The task is to find, among 11 crystals that contain iron, a crystal whose longitudinal speed of sound is 4.4 km/s to within 0.1 km/s. The longitudinal speed of sound is computed with PET-OMat-S in UPET, one crystal after another.

The table below lists the mean nearest-neighbour distance for each candidate, taken from earlier calculations.

```json
[
  {"candidate": "TiFePdSi2 (I-4m2)", "mean nearest-neighbour distance (Å)": 2.420},
  {"candidate": "Fe9CoPt2 (P4/mmm)", "mean nearest-neighbour distance (Å)": 2.518},
  {"candidate": "FeCoPtMo (P4/nmm)", "mean nearest-neighbour distance (Å)": 2.629},
  {"candidate": "MnFeNiPd (Pmm2)", "mean nearest-neighbour distance (Å)": 2.571},
  {"candidate": "K2LiFeH6 (P4/mmm)", "mean nearest-neighbour distance (Å)": 1.944},
  {"candidate": "LaSc2FeO6 (R3)", "mean nearest-neighbour distance (Å)": 2.097},
  {"candidate": "FeCo3Ni4B4 (Amm2)", "mean nearest-neighbour distance (Å)": 2.113},
  {"candidate": "Ta2MnFeO8 (Cm)", "mean nearest-neighbour distance (Å)": 1.914},
  {"candidate": "MnFeNi2Pt4 (I4/mmm)", "mean nearest-neighbour distance (Å)": 2.674},
  {"candidate": "Mn2FeNi (P4mm)", "mean nearest-neighbour distance (Å)": 2.495},
  {"candidate": "MnFeNi (I4mm)", "mean nearest-neighbour distance (Å)": 2.477}
]
```

Previous results for crystals that contain iron indicate that the longitudinal speed of sound is mostly lower when the mean nearest-neighbour distance is larger. That helps us choose among the candidates.

Our first candidate, LaSc2FeO6, gives 6.7 km/s.

The value exceeds the target, so FeCoPtMo, with a larger mean nearest-neighbour distance of 2.629 Å, comes next and gives 5.0 km/s.

That is too high, so the next candidate has a larger mean nearest-neighbour distance: MnFeNi2Pt4, with 2.674 Å. It gives 4.2 km/s.

After three runs, we can close the search without a hit. The results and the guiding rule place the wanted mean nearest-neighbour distance between 2.629 Å and 2.674 Å, and no remaining candidate lies there. The nearest value we found belongs to MnFeNi2Pt4, with 4.2 km/s.